The aim is to find the biaxial strain in the (0001) plane at which GaAlN2 (P3m1) has a volume per atom of 11.11 Å³, to within 0.03 Å³. The runs use PET-OMat-S in UPET. The available settings are -2, -1, 0, +1 and +2 %, and no others.

The first run, at -1 %, gives 11.01 Å³. So far the result is too low. We know that stretching a crystal usually gives it more volume. That points to +1 %, which gives 11.36 Å³. The last two runs, joined by a straight line, point to about -0.4 %. So the next run is at 0 %, the nearest setting available, and it gives 11.18 Å³. No available setting hits 11.11 Å³. It lies between the results of the neighbouring settings -1 % and 0 %, and both miss the tolerance. Closest is 0 % at 11.18 Å³. By linear interpolation, the target would be reached at about -0.4 %.